## Be2C (antifluorite): matching a target maximum zone-centre phonon frequency without LO shift by varying the biaxial strain in the (110) plane

We searched for the biaxial strain in the (110) plane that gave Be2C (antifluorite) a maximum zone-centre phonon frequency without LO shift of 708.5 cm⁻¹, within 0.6 cm⁻¹. The calculations used PBEsol in VASP. The answer had to come from runs at 0, +0.8, +1.6 and +2.4 %. Those were the only settings allowed.

We started at +1.6 %. The result was 700.5 cm⁻¹. This was too low. With one run only, the direction was unknown. A run at +0.8 % gave 704.4 cm⁻¹. A linear estimate put the target at about −0.04 %. The next run used 0 %, the nearest setting. Result: 708.2 cm⁻¹. The result was close enough to the target of 708.5 cm⁻¹. The search ended after three runs.